Using GLLB-SC as run in GPAW, calculations are performed for Ca2PH3O6 (P-62m) at several values of the strain along [0001] under uniaxial stress until its minimum direct gap lies within 0.007 eV of 4.365 eV. Structural relaxation had been carried out with r2SCAN before the properties were calculated. The calculations are possible at the settings 0, +1.2, +2.4 and +3.6 % and at no others.

Starting at 0 %, the calculation returns 4.217 eV. The search began at one of the two extreme settings, and the value obtained there was too low. This leaves only the settings on a single side as options, and +2.4 % was run next. It gave 4.344 eV. Since the target has not yet been reached but the direction is correct, the next calculation goes further, to +3.6 %, and gives 4.365 eV. The value now agrees with the target of 4.365 eV within the tolerance, and the search is complete after three runs.